For AlCuO2 (R-3m) I look for the pressure that brings the band gap to 2.059 eV within 0.007 eV. The runs are PBEsol calculations done in VASP. Only the settings 0, 2, 4, 6 and 8 GPa are open to calculation.

The first run, at 0 GPa, gives 1.943 eV. The first run used a setting at one end of the available range, and its result was too low. Only the settings on one side of it are left, so I run 4 GPa next. It gives 2.020 eV. From the last two runs, a straight line points to about 6.0 GPa. At 6 GPa, the nearest available setting, the result is 2.055 eV. This is within the tolerance, so I stop here.

Below, in order of execution, are all the runs covered in this entry.

| pressure (GPa) | band gap (eV) |
|---|---|
| 0 | 1.943 |
| 4 | 2.020 |
| 6 | 2.055 |